Volume per atom among crystals of space group R-3m that contain silver

Problem: which of 12 crystals of space group R-3m that contain silver has a volume per atom of 20.12 Å³, to within 0.30 Å³? We calculate the volume per atom with PBE in VASP 6.6.1, one candidate at a time. Below is the mean atomic mass of each candidate, known before the search starts.

| candidate | mean atomic mass (u) |
|---|---|
| InAg2 | 110.19 |
| Ag3Au3Sn2 | 143.99 |
| AlAg | 67.43 |
| AgSbS2 | 73.44 |
| Cu3Ag3Sn2 | 93.96 |
| CuAg2O2 | 62.26 |
| Al4AgRhRu2 | 65.11 |
| Co7AgO8 | 40.52 |
| Nb2Ni3Ag | 78.29 |
| YAgF4 | 45.46 |
| Ga6AgAu | 90.40 |
| NbAgN2 | 57.20 |

Previous results for crystals of space group R-3m that contain silver indicate that the volume per atom is mostly larger when the mean atomic mass is higher. That helps us choose among the candidates. For Co7AgO8, the first crystal we calculate, the volume per atom is 9.76 Å³. With the value too low, the next choice is InAg2, which has a higher mean atomic mass of 110.19 u and gives 20.11 Å³. This crystal matches the target of 20.12 Å³, and the search ends after two runs.